### A target density among crystals that contain carbon

The aim is to find, among 13 crystals that contain carbon, a crystal whose density comes to 9.225 g/cm³ within 0.400 g/cm³. The density of one candidate at a time is calculated with PBEsol in GPAW.

Each candidate's mean atomic mass was already known, and these values are collected below.

\begin{tabular}{lrr}
\hline
candidate & structure & mean atomic mass (u) \\
\hline
WC2 & P6\_222 & 69 \\
Ti6AlInC2 & Pmma & 45 \\
Nb6CN2 & P-3m1 & 66 \\
VWC & I-4m2 & 82 \\
Mn3In2Ru3C2 & P4mm & 72 \\
Sc3PbC & Pm-3m & 71 \\
NbSiGeC & P3m1 & 51 \\
NbSi3C4 & P-4m2 & 28 \\
TiTa2VC4 & Pmmm & 64 \\
HfTi2Nb3C6 & C2/m & 52 \\
ZrHfInC & P-6m2 & 99 \\
Si5GeC4 & Imm2 & 26 \\
HfTaCN & P3m1 & 96 \\
\hline
\end{tabular}

The choice of candidates followed a trend seen in earlier results for crystals that contain carbon, where a higher mean atomic mass mostly comes with a higher density. The search begins with Ti6AlInC2, and the calculation gives 5.187 g/cm³. That result is too low, so the next candidate is a crystal with a higher mean atomic mass: Sc3PbC, whose mean atomic mass is 71 u. It gives 6.435 g/cm³. To bring the value up, the search turns to HfTaCN, which has a higher mean atomic mass of 96 u. Its result is 14.239 g/cm³. The last two results, joined by a straight line, point to a mean atomic mass of about 80 u. Since VWC comes nearest among those left, with 82 u, it is calculated next and gives 11.717 g/cm³. The result is too high. A crystal with a lower mean atomic mass is chosen next, namely Mn3In2Ru3C2, with 72 u, and the calculation gives 9.401 g/cm³. At 9.401 g/cm³, the result for Mn3In2Ru3C2 is close enough to 9.225 g/cm³, and the search stops after five runs.